**Crystals of space group Cm: looking for a chosen minimum direct gap**

Which of 12 crystals of space group Cm has a minimum direct gap of 1.7 eV, within 0.1 eV? We calculate the minimum direct gap one candidate at a time with PBEsol in VASP. We already have the volume per atom for all candidates from earlier calculations. Here they are:

| candidate | volume per atom (Å³) |
|---|---|
| NaLiP2Se4 | 21.5 |
| Na2CdSnSe3S | 29.2 |
| YGaN2 | 14.2 |
| ZnCd3Se3S | 25.8 |
| Al6GaP7 | 20.4 |
| Ta2O5 | 12.8 |
| Y3Al2GaIn2N8 | 11.9 |
| Al2GaN3 | 10.8 |
| K3Na3Cu6As4 | 21.6 |
| B6P5N | 10.5 |
| SrHfTa2O8 | 13.5 |
| Al3GaSb4 | 29.2 |

For crystals of space group Cm, earlier calculations suggest that the volume per atom and the minimum direct gap tend to move in opposite directions: a larger volume per atom mostly means a smaller minimum direct gap. That guides which candidate to try. The search begins with Al2GaN3. Its minimum direct gap is 3.3 eV. The result is too high, so the next volume per atom should be larger. Al6GaP7 has 20.4 Å³. It gives 1.8 eV. This is the crystal we were looking for, so the search stops here.